Using PET-OMat-S in UPET, we look through 14 crystals with the Heusler structure one by one for a shear modulus of 45 GPa, within 4 GPa. Earlier calculations give the following mean nearest-neighbour distances for the candidates.

<table>
<tr><th>candidate</th><th>mean nearest-neighbour distance (Å)</th></tr>
<tr><td>CuRh2Sn</td><td>2.6897</td></tr>
<tr><td>TaFeRu2</td><td>2.6740</td></tr>
<tr><td>TiAl2Ni</td><td>2.6390</td></tr>
<tr><td>LiNi2Si</td><td>2.3931</td></tr>
<tr><td>TiBeCo2</td><td>2.4177</td></tr>
<tr><td>Al2NiCu</td><td>2.5334</td></tr>
<tr><td>Al2CoNi</td><td>2.4888</td></tr>
<tr><td>Ti2AlMo</td><td>2.7508</td></tr>
<tr><td>TiMn2Mo</td><td>2.5750</td></tr>
<tr><td>Li2AgAu</td><td>2.7251</td></tr>
<tr><td>Ti2CrPt</td><td>2.6757</td></tr>
<tr><td>AlCo2Mo</td><td>2.5483</td></tr>
<tr><td>KLi2Sb</td><td>3.1242</td></tr>
<tr><td>Ac2ZnPb</td><td>3.5162</td></tr>
</table>

For crystals with the Heusler structure, previous results suggest that the shear modulus is usually lower when the mean nearest-neighbour distance is larger. This steers the search.

A first calculation, for Al2CoNi, yields a shear modulus of 66 GPa. This is above the target, so we move to a crystal with a larger mean nearest-neighbour distance, namely CuRh2Sn (2.6897 Å), which gives 65 GPa. The result is too high. Choosing a larger mean nearest-neighbour distance, we take Ti2AlMo, whose mean nearest-neighbour distance is 2.7508 Å, and get 47 GPa. This is the crystal in question, found after three runs.